# Among point defects in crystals that contain bismuth, a crystal with the wanted maximum gap near the Fermi level

We are looking among 13 point defects in crystals that contain bismuth for one with a maximum gap near the Fermi level of 0.481 eV, to within 0.070 eV. Each candidate is calculated separately with LDA in CP2K. For each candidate, the change in volume per atom is known from earlier calculations and is given in the following table.

```
candidate   crystal structure                      defect  change in volume (%)
Ge2Bi2Te5               P-3m1  As-doped, cell of 36 atoms                -1.927
BiSbTeSe2                  Cm   P-doped, cell of 30 atoms                -1.522
BiSbTe2Se                 R3m  Br-doped, cell of 30 atoms                 0.106
GeBi4Te7                P-3m1  Cl-doped, cell of 36 atoms                -0.204
BiSCl                    Pnma                      25% Sb                 6.267
BiIO                   P4/nmm  Sn-doped, cell of 24 atoms                -1.041
AlBiO3                    R3c  Ga-doped, cell of 40 atoms                 1.271
SiBi4Te7                P-3m1  Pb-doped, cell of 48 atoms                -0.543
BiSeI                    Pnma                    12.5% As                -0.438
SnBiSbTe4                 R3m  Zr-doped, cell of 28 atoms                -0.620
Bi3SbTe6                  R3m                    16.7% As                -5.729
Ti4Bi2O11                C2/m  Cd-doped, cell of 51 atoms                 0.094
BiSb3Te5Se                R3m   P-doped, cell of 30 atoms                -2.275
```

To pick candidates we lean on earlier results for point defects in crystals that contain bismuth: those with a larger change in volume per atom mostly have a larger maximum gap near the Fermi level. For Cd-doped Ti4Bi2O11, the first candidate, the maximum gap near the Fermi level is 2.074 eV. That is too high, so next we take a crystal with a smaller change in volume per atom: Bi3SbTe6 with 16.7% As, whose change in volume per atom is -5.729 %. It gives 0.208 eV. The result is below the target. We move to a larger change in volume per atom and pick P-doped BiSb3Te5Se (-2.275 %), which gives 0.210 eV. To bring the value up we choose a larger change in volume per atom: P-doped BiSbTeSe2 has -1.522 % and gives 0.208 eV. The result for P-doped BiSbTeSe2 moved away from the target, against the rule of thumb, so the change in volume per atom is not all that counts. We carry on with the search. Since we fell short, we look for a larger change in volume per atom. Zr-doped SnBiSbTe4, at -0.620 %, gives 0.491 eV. That is close enough to 0.481 eV, and this crystal is the one we were after.